Worked exercise: using r2SCAN in VASP, determine the thickness of a film with (001) faces for which the electron affinity of SrS (rock salt) equals 1.781 eV to within 0.008 eV. The crystal structures had been relaxed beforehand with PBEsol. Only the settings 9, 12, 14.9 and 17.9 Å can be computed. Intermediate values are not available.

The opening run is made at 14.9 Å, and it returns 1.906 eV. We are above the target, but with only one point we cannot say which way to move. A run at 17.9 Å gives 1.936 eV. The last step went the wrong way, so the next run is on the other side, at 12 Å. It gives 1.863 eV. Not far enough yet, although the direction is right. A run further on, at 9 Å, returns 1.776 eV. We are within the tolerance, so the search is complete.